### Screening crystals of 5 elements by mean nearest-neighbour distance

Which of 9 crystals of 5 elements has a mean nearest-neighbour distance of 2.045 Å, within 0.020 Å? We answer this by calculating the mean nearest-neighbour distance with PET-OMAD-S in UPET, one candidate after the other. The following table gives the known mean atomic mass of each candidate.

| candidate | mean atomic mass (u) |
|---|---|
| Sr3CaZn2W2O12 (P1) | 49.67 |
| Al3Ga3Sb2As2P2 (Pc) | 62.12 |
| CsRbAgBiBr6 (P4mm) | 101.47 |
| TiTaCo2Rh2Ru2 (Pmmm) | 94.33 |
| AlIn4SbAs3P (P1) | 86.38 |
| Ca3Ga3GeSn2H3 (R3) | 53.54 |
| La2Sc2Ga2InN7 (Imm2) | 51.43 |
| Al7InSb2As2P4 (Cm) | 51.31 |
| CsBe2BO3F2 (R32) | 27.53 |

The search is guided by a trend seen in earlier results for crystals of 5 elements. Those with a higher mean atomic mass mostly also have a larger mean nearest-neighbour distance.

We start with TiTaCo2Rh2Ru2, which gives 2.628 Å.

The result is above the target. We move to a crystal with a lower mean atomic mass, Ca3Ga3GeSn2H3 at 53.54 u, and obtain 2.116 Å.

From a straight line through the last two points, the target should lie near a mean atomic mass of 47.88 u. Among the remaining candidates, Sr3CaZn2W2O12 (49.67 u) is closest, and it yields 2.043 Å.

That settles it after three runs: this crystal is the one we were looking for.